**Memo: electron affinity requirement and candidate selection among films with (100) faces**

Using Quantum ESPRESSO 7.5 with PBEsol, 11 films with (100) faces are screened one at a time for an electron affinity of 3.69 eV, within 0.10 eV. From earlier calculations, the band gap of each candidate is:

```
candidate,crystal structure,film,band gap (eV)
K5Br2Cl3(100),Immm,9.0 Å,4.201
Ga2InN3(100),Cmc2_1,5.0 Å,1.162
Si3Sn(100),P2/m,"5.7 Å, H-capped",1.216
Al2GaAs2P(100),Imm2,7.9 Å,1.037
Pb3TeSeS(100),I4mm,6.5 Å,0.425
Cd2Hg3Te3Se2(100),Imm2,6.8 Å,0.796
ZnGeN2(100),Pna2_1,10.9 Å,1.142
Pb4TeSe2S(100),C2/m,7.1 Å,0.210
Zn5Se4S(100),I-4m2,4.0 Å,2.422
GaAlN2(100),Pca2_1,5.4 Å,2.241
La2Si3N4O3(100),P-42_1m,11.7 Å,1.891
```

Guided by earlier results for films with (100) faces, where a larger band gap mostly came with a smaller electron affinity, the search picks candidates accordingly.

Run 1: K5Br2Cl3(100), with 1.55 eV. The value is below target. A smaller band gap should help, so La2Si3N4O3(100) (band gap 1.891 eV) was run next and gives 2.19 eV. Next, Pb4TeSe2S(100), picked for its smaller band gap of 0.210 eV because the last value was too low. It returns 4.94 eV. From the last two results, a linear estimate calls for a band gap of roughly 0.974 eV. Next is Al2GaAs2P(100), with 1.037 eV, returning 4.29 eV. Next, Si3Sn(100), picked for its larger band gap of 1.216 eV because the last value was too high. It returns 3.64 eV. This is the crystal the search was looking for, so it ends here.